The candidates are 13 sheets that contain tellurium, and the target is a minimum direct gap of 0.692 eV, within 0.050 eV. Calculations with LDA in VASP 6.6.1 treat them one at a time. The table below lists the mean nearest-neighbour distance of every candidate, taken from earlier calculations.

<table>
<tr><th>candidate</th><th>form</th><th>mean nearest-neighbour distance (Å)</th></tr>
<tr><td>Bi2Te2Se</td><td>turned 180°, Te over Se</td><td>2.99</td></tr>
<tr><td>InSbTe2S</td><td>single layer</td><td>2.81</td></tr>
<tr><td>ScSbTe2Se</td><td>single layer</td><td>2.85</td></tr>
<tr><td>AsTeCl</td><td>single layer</td><td>2.69</td></tr>
<tr><td>Ga3TeSeS</td><td>single layer</td><td>2.40</td></tr>
<tr><td>BiSbTe2S</td><td>single layer</td><td>2.90</td></tr>
<tr><td>InTe</td><td>turned 180°, Te over In</td><td>2.78</td></tr>
<tr><td>Sb2Te3</td><td>3 layers</td><td>3.01</td></tr>
<tr><td>PtTeSe</td><td>single layer</td><td>2.57</td></tr>
<tr><td>BiSbTeSe2</td><td>single layer</td><td>2.85</td></tr>
<tr><td>PbBi2Te4</td><td>2 layers</td><td>3.10</td></tr>
<tr><td>ZnPbTe2</td><td>3 layers</td><td>2.72</td></tr>
<tr><td>Ga4TeSe2S</td><td>single layer</td><td>2.41</td></tr>
</table>

Within sheets that contain tellurium, those with a larger mean nearest-neighbour distance have mostly shown a smaller minimum direct gap in earlier results, and the selection follows this rule.

1. Calculation starts with Sb2Te3, whose minimum direct gap comes out at 0.226 eV.
2. The value is too low, which points to a smaller mean nearest-neighbour distance. The next candidate, InTe at 2.78 Å, gives 1.098 eV.
3. Following a straight line through the two latest results, the target lies at a mean nearest-neighbour distance near 2.89 Å, so BiSbTe2S (2.90 Å), the nearest remaining candidate, is tried and gives 1.214 eV.
4. With BiSbTe2S, the result moved the wrong way, a sign that the mean nearest-neighbour distance does not determine everything. The search proceeds nonetheless. Since the result exceeds the target, the next choice is Bi2Te2Se, whose mean nearest-neighbour distance of 2.99 Å is larger. It yields 0.699 eV.

With this result the crystal sought is found, and no further candidates are examined.